# Screening crystals of space group R-3m that contain silicon for a given maximum atomic spin moment

Among 13 crystals of space group R-3m that contain silicon, we look for a maximum atomic spin moment of 2.97 μB, within 0.10 μB. The maximum atomic spin moment of each candidate is calculated in turn, with PBE in VASP.

Earlier calculations provide the volume per atom for all candidates, listed here.

```
candidate     volume per atom (Å³)
InCo3Si6                     14.30
LiFe6Si4                     11.90
Mn4Ga3Co8Si                  11.53
Fe6HgSi4                     12.58
Mn4CrCo10Si5                 11.14
Mn4Fe8SiGe3                  11.37
LaFe12Si6                    13.29
CrFe11Si4                    10.91
K4Ni6AuSi2                   19.78
Y4Fe9Si3Ge2                  15.06
Co3AuSi6                     13.74
Mn6ZnSi4                     12.44
Fe2Co4SiSb                   12.24
```

For crystals of space group R-3m that contain silicon, earlier results give a useful rule: the volume per atom and the maximum atomic spin moment mostly move in opposite directions, so a larger volume per atom points to a smaller maximum atomic spin moment. We let this guide the search. The first candidate is Mn4Ga3Co8Si, and its maximum atomic spin moment comes out as 2.78 μB. We fell short, so next comes Mn4CrCo10Si5, whose volume per atom of 11.14 Å³ is smaller. Its result is 3.00 μB. This crystal meets the target of 2.97 μB within the tolerance, so it is the one we were looking for. The search took two runs.